We determine at what pressure the density of TiAl6Ni (C2/m) comes to 3.92 g/cm³ within a tolerance of 0.01 g/cm³. The calculations are carried out with r2SCAN in VASP. Runs are available at 0, 2.5, 5 and 10 GPa and at no other setting.

Starting at 0 GPa, we obtain 3.77 g/cm³.

As the current result is too low and pressure raises the density, the search continues on the side this indicates, with 2.5 GPa. That run gives 3.85 g/cm³.

Fitting a straight line to the last two results suggests a setting of about 4.7 GPa. The run at 5 GPa, which is closest to this estimate, gives 3.93 g/cm³.

The result therefore agrees with the target of 3.92 g/cm³ within the tolerance, and no further runs are needed.